Adjusting pressure to reach a given volume per atom in CoPd3Si2Ge2 (Pm)

The pressure that brings the volume per atom of CoPd3Si2Ge2 (Pm) to 14.612 Å³ ± 0.040 Å³ is sought, using PET-OMat-S in UPET. Runs are possible only at 0, 3, 6 and 9 GPa.

The first run, at 9 GPa, gives 14.108 Å³. Pressure lowers the volume per atom. As the value is too low, 6 GPa is the next setting to try. It gives 14.354 Å³. The last two runs, joined by a straight line, meet the target at roughly 2.9 GPa. The next run is at 3 GPa: 14.624 Å³. The target is met within the tolerance, which ends the search.